**Finding a target transverse speed of sound among crystals that contain sulfur**

Among 10 crystals that contain sulfur, the question is which has a transverse speed of sound of 2.870 km/s, within 0.050 km/s. To answer it, candidates are calculated in turn with GFN1-xTB in tblite 0.8.0.

For all candidates the mean atomic mass is known beforehand. The table below gives it.

\begin{tabular}{lr}
\hline
candidate & mean atomic mass (u) \\
\hline
Zr2HfWS8 (C2/m) & 66.8 \\
Ti3SeS2 (P-6m2) & 47.8 \\
Zr3HfSe7S (C2) & 86.4 \\
Nb5S4 (I4/m) & 65.9 \\
HfTi3S8 (P-4m2) & 48.2 \\
Nb2Mo2Se5S (Pm) & 80.5 \\
ZrS2 (Pca2\_1) & 51.8 \\
AgW3S3 (P6\_3/m) & 107.9 \\
TiS2 (Fd-3m) & 37.3 \\
Nb2Mo2Se3S3 (Pm) & 71.1 \\
\hline
\end{tabular}

Within crystals that contain sulfur, the transverse speed of sound has mostly been lower where the mean atomic mass is higher, according to earlier results. This rule, limited to crystals that contain sulfur, steers the choice of candidates.

The first calculation, for Zr2HfWS8, gives a transverse speed of sound of 1.598 km/s. Because this is too low, we try Ti3SeS2, which has a lower mean atomic mass (47.8 u), and obtain 2.860 km/s. This is close enough to 2.870 km/s, so this crystal is the answer to the search.